**The shear modulus as a criterion for choosing among crystals with the antifluorite structure**

This section searches 15 crystals with the antifluorite structure for a shear modulus of 21 GPa, with a tolerance of 2 GPa. The calculations use r2SCAN in VASP and proceed candidate by candidate.

The table below lists the mean nearest-neighbour distance of each candidate, as known from earlier calculations.

```
candidate  mean nearest-neighbour distance (Å)
In2Pt                                   2.7759
Cd2C                                    2.5310
In2Pd                                   2.7727
Al2Au                                   2.6002
Rb2Se                                   3.4867
Ca2Si                                   3.1038
Al2Ir                                   2.5335
Mg2Pb                                   2.9547
Cu2Ge                                   2.4357
Al2Co                                   2.4285
Al2Cu                                   2.4819
Rb2O                                    2.9268
Mg2Pd                                   2.7116
In2Au                                   2.8460
Ga2Pd                                   2.5637
```

Among crystals with the antifluorite structure, a larger mean nearest-neighbour distance has in earlier results mostly gone together with a lower shear modulus. The search draws on this tendency.

The search starts with In2Pd. The result is 27 GPa.

This is too high, so a crystal with a larger mean nearest-neighbour distance comes next. It is In2Au, with a mean nearest-neighbour distance of 2.8460 Å, and it gives 22 GPa.

This lies within the tolerance. This crystal is the one that was sought.